The task is set for Fe3Co2Pt (P2/m). At which biaxial strain in the (001) plane does its density come to 10.85 g/cm³, within 0.01 g/cm³? Calculations with PBE in VASP 6.6.1 are used to answer this. Available settings: -0.75, 0, +0.75 and +1.5 %. No other settings can be run.

First, +0.75 % is tried. It gives 10.66 g/cm³.

−0.75 % is chosen next. The reason is that the current value is too low and stretching a crystal usually lowers its density. The run at −0.75 % gives 10.85 g/cm³. This is within the tolerance, and the search ends.